Data for films that contain hafnium: locating a given band gap

This section records a search among 10 films that contain hafnium for one with a band gap of 2.515 eV, with a tolerance of 0.200 eV. Candidates are calculated one after another with r2SCAN+D3(BJ)-ATM using the unnamed plane-wave code.

Values of the mean nearest-neighbour distance for all candidates, obtained in earlier calculations, are collected in the table below.

| candidate | crystal structure | film | mean nearest-neighbour distance (Å) |
|---|---|---|---|
| HfO2(101) | P4_2/nmc | 11.7 Å | 2.06 |
| ScHfTaO6(100) | P4_2nm | 7.2 Å | 1.95 |
| HfN(001) | rock salt | 13.6 Å | 2.21 |
| HfSiO4(010) | Cmmm | 6.5 Å | 1.81 |
| HfTiN2(001) | Pmmn | 15.8 Å | 2.16 |
| HfTiSi3Ge(100) | C2 | 6.5 Å | 2.54 |
| HfTaNbC3(110) | I4mm | 9.0 Å | 2.16 |
| HfAl(11-20) | WC type | 10.7 Å | 2.85 |
| Hf2CN4(10-11) | P-3m1 | 14.2 Å | 1.71 |
| SrHfO3(100) | Pnma | 8.7 Å | 2.10 |

In earlier results for films that contain hafnium, a smaller band gap was mostly found where the mean nearest-neighbour distance was larger. This relation, limited to films that contain hafnium, is used to select candidates. For HfTiN2(001), the first candidate, the band gap comes out at 0.000 eV. The result is below the target, which points to a crystal with a smaller mean nearest-neighbour distance. HfSiO4(010), whose mean nearest-neighbour distance is 1.81 Å, gives 2.654 eV. This crystal matches the target within the tolerance and is the one sought.